The task is to identify, among 10 crystals that contain aluminium, a crystal whose elastic constant C33 equals 390.29 GPa within 10.00 GPa. Calculations are performed with PET-OMat-S in UPET for one candidate at a time.

The table below gives, for each candidate, the formation energy obtained in earlier calculations.

```
candidate            formation energy (eV/atom)
Al6Co2RhIr3 (P-3m1)                       -0.87
Sc2AlIn2N5 (R3m)                          -0.86
SrAlCdSi2 (P3m1)                          -0.12
NbAlWC (P-3m1)                            -0.27
YAl2SiGe (P-3m1)                          -0.40
Al3Sb2P (I-4m2)                           -0.25
Al2In3P5 (I-4m2)                          -0.37
Nb3AlN4 (P-6m2)                           -1.03
Al4Ni3Cu2Ir (P3m1)                        -0.39
Al3Co (R-3m)                              -0.17
```

For crystals that contain aluminium, earlier results indicate that a higher formation energy mostly comes with a lower elastic constant C33, so the next candidate is picked accordingly.

As the first candidate we take SrAlCdSi2. Its elastic constant C33 comes out at 58.29 GPa. Since the result lies below the target, we turn to a crystal with a lower formation energy, namely Sc2AlIn2N5 at -0.86 eV/atom. It gives 388.64 GPa. With this value inside the tolerance, the crystal sought has been found, and the search ends after two runs.